The 10 crystals of space group P-4m2 are searched for a Young's modulus of 35 GPa, within 3 GPa, by calculating one candidate at a time with PET-OMAD-S in UPET.

Values of volume per atom for the candidates, taken from earlier calculations:

```
candidate   volume per atom (Å³)
GaBSb2                    22.724
ZnHgSe2                   25.370
Ga2AsP                    21.369
Li2ZnCdAs2                18.524
MgHgTe2                   33.947
AlBP2                     15.673
Ga3AlAs4                  22.777
MgHgSe2                   27.399
MgHgS2                    23.805
CsKMgTe2                  40.652
```

The choice is guided by earlier results for crystals of space group P-4m2: where the volume per atom is larger, the Young's modulus is mostly lower.

The first candidate is Li2ZnCdAs2, with a Young's modulus of 86 GPa.

To bring the value down, MgHgSe2 with a larger volume per atom (27.399 Å³) is calculated next: 37 GPa.

With the result inside the tolerance of the target, this crystal is the one sought. The search took two runs.